**Finding the strain along [1-100] under uniaxial stress that gives NbSiC2 (P3m1) a target volume per atom**

Calculations with PBEsol, done in VASP 6.6.1, are used to find the strain along [1-100] under uniaxial stress at which the volume per atom of NbSiC2 (P3m1) comes to 12.05 Å³, within a tolerance of 0.01 Å³. For reference, the available settings are -0.75, 0, +0.75 and +1.5 %, and no others.

The first run, at 0 %, gives 12.10 Å³.

A value that is too high calls for a change of setting, and stretching a crystal usually gives it more volume. The next choice is −0.75 %, with a result of 12.05 Å³.

With this, the target of 12.05 Å³ is reached within the tolerance, and no further runs are needed.